Objective: find the biaxial strain in the (0001) plane at which the volume per atom of Nb3ReSe4S4 (P3m1) reaches 19.9 Å³, within 0.1 Å³. Method: r2SCAN+D3(BJ) calculations in VASP. Runs are available only at the following settings: -2, -1, 0, +1 and +2 %.

The search starts at 0 %, which gives 20.3 Å³. Stretching a crystal usually gives it more volume. With the value too high, this points to -1 % as the next setting. Result: 19.9 Å³. Result accepted: 19.9 Å³ at -1 %. This meets the target after two runs.